Which thickness of a film with (0001) faces gives Al2O3 (R-3c) a minimum direct gap of 4.728 eV, within 0.010 eV? Runs with PBE in Quantum ESPRESSO 7.5 settle this. Restrict the search to 4.4, 8.7, 13.1 and 17.5 Å, since these are the only settings at which runs can be carried out.

At 17.5 Å the result is 4.767 eV.

The first run, at the outermost setting, gave a value that is too high. With that, the search can only move in one direction. Next comes 13.1 Å, with a result of 4.733 eV. This is within the tolerance of the target, so the search ends here.